Here is how I searched 12 crystals of space group P-62m that contain boron for a mean nearest-neighbour distance of 2.222 Å, within 0.020 Å. The runs used PBEsol in GPAW, one candidate at a time.

For guidance I used the mean atomic mass, which is known for all of them:

| candidate | mean atomic mass (u) |
|---|---|
| FeMoB | 54 |
| LuRuB | 96 |
| K3Ta3B2O12 | 44 |
| NbRuB | 68 |
| HfCoB | 83 |
| HfRuB | 97 |
| YRuB | 67 |
| Rb3Ta3B2O12 | 51 |
| Ni6Si2B | 47 |
| ZrRuB | 68 |
| ScRuB | 52 |
| NbMnB | 53 |

Earlier results help here. For crystals of space group P-62m that contain boron, those with a higher mean atomic mass mostly show a larger mean nearest-neighbour distance. So the mean atomic mass guides the search.

First up was LuRuB. The result was 2.453 Å. That is too high, so I picked a crystal with a lower mean atomic mass: HfCoB, at 83 u. It gave 2.310 Å. Too high. Next was NbRuB, with a lower mean atomic mass of 68 u. The result was 2.343 Å. NbRuB went the wrong way, despite the rule of thumb. Mean atomic mass clearly isn't the whole story. The search continued. Because the result is too high, FeMoB is calculated next. Its mean atomic mass of 54 u is lower, and it yields 2.221 Å. This one fits, so I stopped here.